## Finding the biaxial strain in the (001) plane that gives CaLa2S4 (I-42d) a wanted maximum zone-centre phonon frequency without LO shift

We want to find the biaxial strain in the (001) plane at which CaLa2S4 (I-42d) attains a maximum zone-centre phonon frequency without LO shift of 277.43 cm⁻¹, to within 1.00 cm⁻¹. This is done with a series of calculations using PBEsol in the unnamed code. For this question we are restricted to runs at -2, -1, 0, +1 and +2 %.

The search opens with a run at 0 %, and the result is 286.66 cm⁻¹. Because the value exceeds the target and one point alone does not reveal the trend, we add a run at +1 %, which yields 281.41 cm⁻¹. If the last two results are joined by a straight line, the target falls at about +1.8 %. The closest setting on offer is +2 %, which gives 277.48 cm⁻¹. At +2 % we obtain 277.48 cm⁻¹, close enough to 277.43 cm⁻¹, so the search is complete after three runs.